At which pressure does H2C11OF4 (P-1) have a band gap of 1.300 eV, within 0.020 eV? To be answered by PBEsol+D3 calculations in GPAW. Structures relaxed beforehand with r2SCAN+D3(BJ). Runs are available only at 0, 2, 4 and 6 GPa.

The first calculation, at 2 GPa, gives 1.569 eV. High by more than the tolerance. Second point at 6 GPa: 1.289 eV. That meets the tolerance. No further runs needed.